La2ScAlO6 (R-3): finding the right strain along [0001] under uniaxial stress for a target minimum direct gap

Here's the question. At what strain along [0001] under uniaxial stress does the minimum direct gap of La2ScAlO6 (R-3) reach 4.06 eV, within 0.02 eV? We answer it with PBE calculations in VASP. Structures first, then these numbers. The structures were relaxed with PBEsol. The choices are -4.5, -3, -1.5 and 0 %. Those are the only settings we can run.

First run: 0 %. Result: 4.44 eV. The first run used the extreme setting. Its value came out too high. That leaves one direction. We try -3 % and get 4.24 eV.

Draw a straight line through the last two runs. It hits the target at about -5.7 %. The nearest setting we can use is -4.5 %. There we get 4.07 eV. That is close enough to 4.06 eV. The search is done after three runs.